Which of the crystals with the cubic perovskite structure has the wanted refractive index

The candidates are 14 crystals with the cubic perovskite structure. The goal is a refractive index of 1.50, within 0.04. We calculate the refractive index of one candidate after another, with PBEsol in Quantum ESPRESSO 7.5.

We already have the band gap of each candidate from earlier calculations. They are listed below.

```json
[
  {"candidate": "CsSrBr3", "band gap (eV)": 4.163},
  {"candidate": "CsCaF3", "band gap (eV)": 7.102},
  {"candidate": "CsCdF3", "band gap (eV)": 3.153},
  {"candidate": "BaZrO3", "band gap (eV)": 3.163},
  {"candidate": "RbTaO3", "band gap (eV)": 2.049},
  {"candidate": "RbZnF3", "band gap (eV)": 3.718},
  {"candidate": "KTaO3", "band gap (eV)": 2.132},
  {"candidate": "KMgF3", "band gap (eV)": 7.122},
  {"candidate": "TaAgO3", "band gap (eV)": 1.622},
  {"candidate": "RbCdF3", "band gap (eV)": 2.979},
  {"candidate": "CaTiO3", "band gap (eV)": 1.887},
  {"candidate": "KZnF3", "band gap (eV)": 3.711},
  {"candidate": "NaZnF3", "band gap (eV)": 3.175},
  {"candidate": "RbCaF3", "band gap (eV)": 6.512}
]
```

The rule for crystals with the cubic perovskite structure is simple. A larger band gap mostly comes with a lower refractive index. So band gap guides the search.

First candidate: BaZrO3. Result: 2.22.

That is too high. So a crystal with a larger band gap is next: RbCaF3, with 6.512 eV. It gives 1.48.

This crystal fits. The search stops here.